### Choosing the pressure that gives Ge2Sn2Se3S (Pm) a wanted volume per atom

We want the pressure at which Ge2Sn2Se3S (Pm) has a volume per atom of 22.306 Å³, give or take 0.100 Å³. To find it we run r2SCAN+rVV10 calculations with VASP. Keep in mind, though, that runs are possible at 0, 1.5, 3 and 4.5 GPa and nowhere in between.

The first run is at 0 GPa, and it comes out at 24.945 Å³. What we have so far is too high. Physics helps here: pressure lowers the volume per atom. Following that, the next setting is 1.5 GPa, and it gives 23.813 Å³. Following a straight line through the last two results lands us near 3.5 GPa. Running at the closest setting, 3 GPa, we get 22.996 Å³. From the last two runs, a straight line suggests about 4.3 GPa. So 4.5 GPa is next, being the nearest we have, and it comes out at 22.336 Å³. That is close enough, and with four runs made the search is finished.

Putting it all in one place, the table shows the runs from above in the same order as they were carried out.

```
pressure (GPa)  volume per atom (Å³)
0                             24.945
1.5                           23.813
3                             22.996
4.5                           22.336
```